To find which of 13 crystals that contain arsenic has a minimum direct gap of 4.381 eV within 0.050 eV, I calculated the candidates one by one with HSE06@PBE in GPAW. Before these calculations, I relaxed all structures with PBEsol.

The following table lists the mean atomic mass of each candidate, which was known before the search.

\begin{tabular}{lr}
\hline
candidate & mean atomic mass (u) \\
\hline
MgCdAs2O7 (C2) & 36.23 \\
Ga4As2PN (I-4) & 59.21 \\
In6AsP5 (Cm) & 76.56 \\
In3AsP2 (Imm2) & 80.22 \\
Al3BiAs2 (I-4m2) & 73.30 \\
ZnGeAs2 (I-42d) & 71.96 \\
AlIn3AsP3 (Aem2) & 67.41 \\
BaCa2As2 (Cmc2\_1) & 73.47 \\
Ga2AsCl (Pmn2\_1) & 62.45 \\
Al3InAs3P (Cm) & 56.44 \\
Al3AsP2 (C222) & 36.30 \\
K5AuAs2 (P6\_3/mmc) & 67.79 \\
Al3In3As5P (Cm) & 69.25 \\
\hline
\end{tabular}

Earlier results for crystals that contain arsenic show that those with a higher mean atomic mass mostly have a smaller minimum direct gap. I used this to guide the choice of the next candidate.

The first candidate is BaCa2As2, whose minimum direct gap comes out as 1.588 eV. Since the result falls short of the target, the next candidate has a lower mean atomic mass. I took MgCdAs2O7 (36.23 u) and obtained 4.375 eV. The search therefore ends here, with this crystal as the one sought.